## Which thickness of a film with (111) faces gives Ru2P (antifluorite) the density of states near the Fermi level I wanted

I wanted to find the thickness of a film with (111) faces at which Ru2P (antifluorite) has a density of states near the Fermi level of 1.29 states/eV per atom, give or take 0.01 states/eV per atom, and used LDA in Quantum ESPRESSO to get there. Before these calculations, the geometries had already been relaxed with r2SCAN. Keep in mind that I can only compute at 6.3, 9.5, 12.7 and 15.8 Å.

First I tried 6.3 Å. That gives 1.46 states/eV per atom.

With the first run placed at one end of the range of settings and its result too high, all remaining candidates lie on a single side. Among them, 9.5 Å comes next, and it gives 1.37 states/eV per atom.

The change was in the right direction, just too small, so the next run was at 15.8 Å, which gives 1.26 states/eV per atom.

Because 9.5 Å and 15.8 Å enclose the target, I went to 12.7 Å, which lies between them. The result is 1.29 states/eV per atom.

That is within the tolerance, so I stopped there.